Target: a minimum optical phonon frequency of 302 cm⁻¹, within 1 cm⁻¹, for MgSiN2 (I-42d). Setting varied: pressure. Method: PBE in VASP 6.6.1. Only the settings 0, 2.5, 5 and 7.5 GPa can be computed.

At 0 GPa, the first run yields 291 cm⁻¹. Since the first run sat at the edge of the available settings and fell short of the target, the search can move in one direction only. 2.5 GPa comes next and yields 295 cm⁻¹. A straight line through the last two runs reaches the target at about 6.9 GPa. The nearest available setting, 7.5 GPa, gives 302 cm⁻¹. The result lies close enough to 302 cm⁻¹, within the tolerance, and the search is complete.